Runs with PBEsol in VASP determine the strain along [1-100] under uniaxial stress at which ScTaSbP (P-6m2) has a density of 8.200 g/cm³, within 0.006 g/cm³. Only the settings -2.4, -1.2, 0, +1.2 and +2.4 % are available for this search.

The initial setting is 0 %, and the result is 8.172 g/cm³. So far the result is too low, and stretching a crystal usually lowers its density. The next run therefore uses -2.4 % and yields 8.238 g/cm³. By a linear estimate from the last two runs, the target lies at about -1.0 %. At the nearest setting, -1.2 %, the result is 8.204 g/cm³. With this result inside the tolerance, the search concludes after three runs.